For Si2Ge3Sn (I-4m2), we vary the strain along [001] under uniaxial stress until the uniaxial stress matches −0.85 GPa to within 0.09 GPa, calculated with PBEsol in GPAW. Calculations are available only at -1, -0.5, +0.5 and +1 %.

The first run, at +0.5 %, gives 0.45 GPa. −0.5 % is chosen next because the value is too high and more stretching needs more tensile stress. This run gives −0.44 GPa. A linear estimate from the last two points places the target near −0.96 %. We run the closest setting, −1 %, and obtain −0.87 GPa. This lies within the tolerance, and the search ends after three runs.